**Finding the share of K replaced by Na that gives KHS (Pmc2_1) the wanted reflectance at 589 nm**

We want to know at what share of K replaced by Na the reflectance at 589 nm of KHS (Pmc2_1) comes to 4.86 %, give or take 0.06 %. To find out, we run PBEsol (shifted to the evGW0@r2SCAN gap) in VASP. The settings we are able to run are 0, 25, 75 and 100 %, and no others.

Starting at 100 %, we obtain 5.08 %.

The first run, at the outermost setting, gave a value that is too high. With that, the search can only move in one direction. Next comes 25 %, with a result of 4.22 %.

Fitting a straight line to the last two points gives about 81 %. The closest setting we can use is 75 %, with a result of 4.83 %.

This is within the tolerance of the target, so the search stops here.

Below is the full list of runs, kept in the order in which they were made.

<table>
<tr><th>share replaced (%)</th><th>reflectance at 589 nm (%)</th></tr>
<tr><td>100</td><td>5.08</td></tr>
<tr><td>25</td><td>4.22</td></tr>
<tr><td>75</td><td>4.83</td></tr>
</table>